Searching crystals of three elements for a chosen Debye temperature

Which of 13 crystals of three elements gives a Debye temperature of 967.16 K? We accept results within 10.00 K. Calculations use PBE+D3 in SIESTA 5.4.2, one candidate at a time.

The table below shows the mean nearest-neighbour distance for each candidate. These values come from earlier calculations.

| candidate | mean nearest-neighbour distance (Å) |
|---|---|
| Ga2AsP (P-4m2) | 2.4185 |
| Ga4AsP3 (P-43m) | 2.4012 |
| KLi3Br4 (Pm-3m) | 2.9341 |
| Rb4ClF3 (Pm-3m) | 3.0222 |
| AlIn2Sb3 (I-4m2) | 2.7803 |
| Cd2SeS (R3m) | 2.5696 |
| HgCdTe2 (P-4m2) | 2.8150 |
| GaAlSb2 (P-4m2) | 2.6839 |
| AlInAs2 (P-4m2) | 2.5364 |
| CaMgGe (half-Heusler) | 2.9185 |
| B2PN (Cm) | 1.6219 |
| Ga4As3P (P-43m) | 2.4358 |
| Li4PH (I4_1/a) | 1.9319 |

Among crystals of three elements, a larger mean nearest-neighbour distance mostly goes with a lower Debye temperature. This comes from earlier results. It helps us pick the next candidate.

Candidate 1 is Cd2SeS. It gives 189.43 K. Since the value is too low, we look for a smaller mean nearest-neighbour distance. B2PN has 1.6219 Å. It gives 964.10 K. This crystal meets the target of 967.16 K within the tolerance. We stop here, after two runs.